Here the candidates are 13 crystals of space group R3m, and the target is a longitudinal speed of sound of 3.22 km/s within 0.10 km/s. We compute it with MACE-MPA-0 in MACE 0.3.16 for one crystal at a time.

From earlier calculations we have the following values of mean nearest-neighbour distance for the candidates.

| candidate | mean nearest-neighbour distance (Å) |
|---|---|
| GaInAs2 | 2.54 |
| Cd2Hg2SeS3 | 2.60 |
| Mn2Hg2SeS3 | 2.48 |
| ZrTaSiC | 2.36 |
| B7Sb3P4 | 2.04 |
| InBSbN | 1.89 |
| Ti7VC4 | 2.06 |
| Zn5TeSeS3 | 2.40 |
| Mg2Zn2CdS5 | 2.41 |
| MoSiC2 | 1.93 |
| Cu4SiP10 | 2.23 |
| Al2In3P5 | 2.47 |
| SrHfO2 | 2.14 |

In earlier work on crystals of space group R3m, crystals with a larger mean nearest-neighbour distance mostly had a lower longitudinal speed of sound. We rely on this trend, within crystals of space group R3m, to pick the next candidate. For MoSiC2, the first crystal we calculate, the longitudinal speed of sound is 7.24 km/s. That is too high, so the next candidate has a larger mean nearest-neighbour distance: Cd2Hg2SeS3, with 2.60 Å. It gives 3.30 km/s. So this is the crystal we were looking for.